Among 16 crystals of space group Cm that contain nitrogen, the aim was to find one whose formation energy is −1.1824 eV/atom, give or take 0.0600 eV/atom. Each candidate was calculated in turn with SevenNet-0, using SevenNet. Here are the volumes per atom of the candidates, as known from previous calculations:

```
candidate     volume per atom (Å³)
MgGe2PbN4                     14.4
AlGa4P4N                      19.1
MgGe2SnN4                     14.0
AlGaB2N4                       8.4
ScAlN2                        10.2
Hf2Ti3C2N3                    10.8
ZnIn4SiN6                     14.2
Al3In2BN6                     11.5
HfTa4NbN6                     11.0
Al2Ga2AsN3                    13.9
Al2In3BN6                     12.4
Al2B3P2N3                      9.9
HfTa2Nb3N6                    11.1
Al2Ga3InAs5N                  22.6
AlGa5Sb5N                     27.2
GaIn3N4                       15.0
```

For crystals of space group Cm that contain nitrogen, previous results suggest that where the volume per atom is larger, the formation energy is mostly higher too. I let that guide the search. I started with Hf2Ti3C2N3, which came out at −1.4776 eV/atom. Being below the target, this pointed towards a larger volume per atom, so I took Al2Ga2AsN3 next, with a volume per atom of 13.9 Å³, and got −0.4427 eV/atom. Going by a straight line through the last two results, the target should lie at a volume per atom near 11.7 Å³. I chose Al3In2BN6 (11.5 Å³), the closest of those not yet tried, and got −0.6769 eV/atom. That is too high, so the next candidate had a smaller volume per atom: HfTa4NbN6, at 11.0 Å³. It gave −1.1712 eV/atom. So this is the crystal in question, and the search ended after four runs.